For SnS (Pnma), we ask which share of Sn replaced by Ga gives a distance to the site's neighbours of 2.4451 Å, with a tolerance of 0.0060 Å, and answer it with rev-vdW-DF2 runs in VASP. Runs can be performed at 0, 6.25, 12.5 and 25 %, but not at any intermediate setting.

A first run at 6.25 % gives 2.4646 Å. The value is above the target. A second run at 0 % is needed to find the direction, and gives 2.6807 Å. The last step went the wrong way, so we try 12.5 %, on the other side, which gives 2.4491 Å. This is within the tolerance, so the search ends here after three runs.

The runs are gathered in the table that follows, in the order they were performed.

```
share replaced (%)  mean distance to neighbours (Å)
6.25                                         2.4646
0                                            2.6807
12.5                                         2.4491
```